**Which pressure gives Al2GaAs3 (Cmcm) the wanted volume per atom**

I want the pressure at which Al2GaAs3 (Cmcm) has a volume per atom of 20.523 Å³, to within 0.100 Å³. To find it, I run PBE calculations in GPAW. Only the following settings can be computed: 0, 2, 4, 6 and 8 GPa.

My first calculation is at 6 GPa, and the result is 21.056 Å³.

8 GPa is the next setting I try, because the value is too high and pressure lowers the volume per atom. It yields 20.543 Å³.

This satisfies the tolerance, so no further run is needed.